# Tuning the mean nearest-neighbour distance of KNiP3O9 (R3) by biaxial strain in the (11-20) plane

Which biaxial strain in the (11-20) plane gives KNiP3O9 (R3) a mean nearest-neighbour distance of 1.6592 Å, within 0.0003 Å? Runs with PBE in VASP 6.6.1 settle it. Calculations can be done at -1.5, -0.75, 0, +0.75 and +1.5 % and at no other setting.

The first run, at 0 %, gives 1.6586 Å.

+0.75 % comes next, because stretching a crystal usually moves its atoms apart and the value so far is too low. It gives 1.6602 Å.

No available setting reaches 1.6592 Å within the tolerance. The results for 0 % and +0.75 %, which are neighbours, enclose it. Of these, 0 % is closer, giving 1.6586 Å. Drawing a straight line between them, the target is met near +0.28 %.